**Finding the strain along [010] under uniaxial stress at which Al3As2P (Imm2) has the required mean nearest-neighbour distance**

At which strain along [010] under uniaxial stress does the mean nearest-neighbour distance of Al3As2P (Imm2) reach 2.382 Å, within 0.001 Å? This is answered with LDA calculations in CP2K. Calculations can be carried out only at the following settings: -2, -1, 0, +1 and +2 %.

A first run at -1 % yields 2.378 Å. It is known that stretching a crystal usually moves its atoms apart. With the current value too low, the search moves to +1 %, and the run returns 2.386 Å. Using a straight line through the last two runs, the estimate is about 0.0 %. The nearest setting, 0 %, yields 2.382 Å. This meets the target of 2.382 Å within the tolerance, and no further runs are needed after three runs.